Pressure that gives TiSnN2 (R-3m) the wanted mean nearest-neighbour distance

Calculations with PET-OMAD-S in UPET 0.3.1 are used to find a suitable pressure for TiSnN2 (R-3m). The target is a mean nearest-neighbour distance of 2.190 Å. The tolerance is 0.002 Å. Calculations are restricted to the settings 0, 5, 10 and 15 GPa.

The starting setting is 0 GPa. The calculated value there is 2.208 Å. The current value is too high. It is known that pressure usually brings the atoms closer together. The search therefore moves to 5 GPa, which gives 2.190 Å. The result is close enough to the target. The search finishes after two runs.